## Crystals that contain aluminium selected by formation energy

Which of 14 crystals that contain aluminium has a formation energy of -0.61 eV/atom, to within 0.04 eV/atom? The formation energy is obtained candidate by candidate from PET-OMAD-S calculations in UPET. Each candidate's mean nearest-neighbour distance has been determined in earlier calculations. The values are as follows.

| candidate | structure | mean nearest-neighbour distance (Å) |
|---|---|---|
| Al3GaSb3As | R3m | 2.5569 |
| Al4Sb3As | I-42m | 2.5515 |
| TiAl4 | R-3m | 2.7869 |
| HfAlRu3N3 | P-6m2 | 2.1353 |
| ScAl2GaN4 | P2/m | 2.0650 |
| AlIn2SbAs2 | P3m1 | 2.5827 |
| Y2AlGaN4 | Pmm2 | 2.0302 |
| Al2In4Sb2AsP3 | Cm | 2.5154 |
| Al4RuOs3 | Im-3m | 2.5880 |
| NbAl6W | Cmmm | 2.6689 |
| Al4SbAs3 | Cm | 2.4799 |
| Nb3AlC2 | P6_3/mmc | 2.2887 |
| Al2InSb3 | P3m1 | 2.6875 |
| TaAl3 | P4/mmm | 2.8025 |

Among crystals that contain aluminium, a larger mean nearest-neighbour distance has in earlier results mostly gone together with a higher formation energy, and the selection follows this relation.

Al3GaSb3As is taken first and gives -0.17 eV/atom. Since the result is too high, Nb3AlC2 is chosen next for its smaller mean nearest-neighbour distance (2.2887 Å). Its calculation yields -0.60 eV/atom. With its result inside the tolerance, this crystal is the one sought, and no further candidates are examined.